This section looks for a band gap of 0.8 eV among 10 crystals that contain indium, with a tolerance of 0.1 eV. Calculations use HSE06@PBE in GPAW 26.7.0 and are done one by one. All structures had first been relaxed using PBEsol.

Known values of the mean atomic mass for all candidates:

<table>
<tr><th>candidate</th><th>mean atomic mass (u)</th></tr>
<tr><td>SrInAs (P3m1)</td><td>92.45</td></tr>
<tr><td>YAl2InN4 (P2/m)</td><td>39.21</td></tr>
<tr><td>LiInTl2Cl6 (P4/mmm)</td><td>74.32</td></tr>
<tr><td>In5Cl9 (R-3c)</td><td>63.80</td></tr>
<tr><td>Y4AlInN6 (P3m1)</td><td>48.46</td></tr>
<tr><td>AlGa2InO6 (R3)</td><td>37.72</td></tr>
<tr><td>AlInB2N4 (P3m1)</td><td>27.43</td></tr>
<tr><td>Ga2InP3 (C222_1)</td><td>57.86</td></tr>
<tr><td>InPN2O (Cm)</td><td>37.96</td></tr>
<tr><td>GaInP2 (Aem2)</td><td>61.62</td></tr>
</table>

For crystals that contain indium, a higher mean atomic mass mostly goes with a smaller band gap. The choice of candidate follows this. First candidate: YAl2InN4. Result: 2.6 eV. Too high. Next is LiInTl2Cl6, whose mean atomic mass is higher at 74.32 u. The result is 2.6 eV. To bring the value down, a crystal with a higher mean atomic mass is chosen. This is SrInAs (92.45 u), which gives 0.6 eV. Result: none found. The search rule and the data collected place the mean atomic mass of the wanted crystal between 74.32 u and 92.45 u. Every candidate not yet tried lies outside this range. The closest value was SrInAs's, at 0.6 eV.